Locating a desired band gap among crystals that contain lithium

Calculations with MS2 in GPAW, performed for one candidate at a time, were used to find which of 9 crystals that contain lithium has a band gap of 5.9 eV, within 0.1 eV. Prior to these calculations, all structures were relaxed with PBE.

The mean atomic mass of each candidate is already known and listed below.

```
candidate,mean atomic mass (u)
LiGaO2 (Pna2_1),27.2
Cs4LiAgBi2 (C2/m),133.1
Li6Br3N (Fm-3m),29.5
LiAlSi2O6 (C2/c),18.6
Li2TaNbO6 (C2),38.4
LiGaO2 (R-3m),27.2
LiInSe (P4/mmm),66.9
LiInO2 (R-3m),38.4
SrLi2TaNbO7 (I4mm),40.6
```

Among crystals that contain lithium, a higher mean atomic mass has mostly gone with a smaller band gap in earlier results. The search was guided by this relation. With LiGaO2 (R-3m) as the first candidate, the band gap is 4.0 eV. Next, LiAlSi2O6 was chosen for its lower mean atomic mass of 18.6 u, since the previous value was too low. It yields 5.8 eV. The search among crystals stopped here, with the sought crystal identified after two runs.